Using r2SCAN+rVV10 in the unnamed code, I searched for the strain along [0001] under uniaxial stress at which Mg5ZnTe6 (P-31m) has a transverse strain of 0.45 %, within 0.05 %. The answer has to come from runs at -2, -1, +1 and +2 %, as I cannot run at any other setting.

I started at +2 %, which gives -0.44 %. The current value is too low. From physics, a crystal that is stretched in one direction usually shrinks across it. The next setting is therefore -1 %, and there the value is 0.24 %. Taking the last two runs and joining them by a straight line gives about -1.9 % for the target. Running -2 %, the closest available, gives 0.48 %. With this result the search is finished, after three runs in total.